## Finding the pressure that gives MgCdS2 (R-3m) a target density

Using PBE in Quantum ESPRESSO, we looked for the pressure at which the density of MgCdS2 (R-3m) equals 4.30 g/cm³ to within 0.03 g/cm³. Because runs can only be done at 0, 4, 8 and 12 GPa, the question has to be settled at one of these settings.

The search begins at 8 GPa, where the value is 4.70 g/cm³.

Our current value is too high. Physics points the way here: pressure raises the density. Following that, we moved to 0 GPa and obtained 4.30 g/cm³.

The result is within the tolerance, which completes the search after two runs.